Which of 11 crystals of space group P3m1 that contain sulfur has a minimum optical phonon frequency of 110 cm⁻¹, within 1 cm⁻¹? I worked through them one at a time with PET-OMAD-S calculations in UPET.

These are the candidates and their mean atomic mass, which I already had.

```json
[
  {"candidate": "Zn3HgTe2S2", "mean atomic mass (u)": 89.51},
  {"candidate": "Zn3SeS2", "mean atomic mass (u)": 56.54},
  {"candidate": "Cd2Hg2SeS3", "mean atomic mass (u)": 100.14},
  {"candidate": "Zn3Hg3TeS5", "mean atomic mass (u)": 90.48},
  {"candidate": "Zn2Cd4Se3S3", "mean atomic mass (u)": 76.12},
  {"candidate": "CdHgSeS", "mean atomic mass (u)": 106.01},
  {"candidate": "Cd3SeS2", "mean atomic mass (u)": 80.05},
  {"candidate": "ZnBeS2", "mean atomic mass (u)": 34.63},
  {"candidate": "Hg3SeS2", "mean atomic mass (u)": 124.14},
  {"candidate": "ZnHgSeS", "mean atomic mass (u)": 94.25},
  {"candidate": "Pb4TeSe2S", "mean atomic mass (u)": 143.30}
]
```

For crystals of space group P3m1 that contain sulfur, earlier results show that those with a higher mean atomic mass mostly have a lower minimum optical phonon frequency, so I used that to guide the choice.

For Cd3SeS2, my first candidate, the minimum optical phonon frequency is 31 cm⁻¹.

To bring the value up, ZnBeS2 is chosen for its lower mean atomic mass (34.63 u). Result: 110 cm⁻¹.

This is the one, and the search ends here.